For ZrNbO4 (P-4m2), I searched for the biaxial strain in the (001) plane that gives a density of 6.18 g/cm³ within 0.01 g/cm³, using calculations with PET-MAD-S 1.6 in UPET 0.3.1. Runs were possible only at -1.5, -0.75, 0, +0.75 and +1.5 %, so I had to choose from these values.

For a starting point I chose 0 %. This gave 6.33 g/cm³. The value so far was too high. Since stretching a crystal usually lowers its density, I moved to +0.75 %, which gave 6.26 g/cm³. A linear estimate from the last two runs put the target at about +1.61 %. I could not use that value exactly, so I ran +1.5 % instead and obtained 6.19 g/cm³. That is close enough to the target of 6.18 g/cm³, and the search ended after three runs.

The table below lists all of my runs in the order I made them.

| strain (%) | density (g/cm³) |
|---|---|
| 0 | 6.33 |
| 0.75 | 6.26 |
| 1.5 | 6.19 |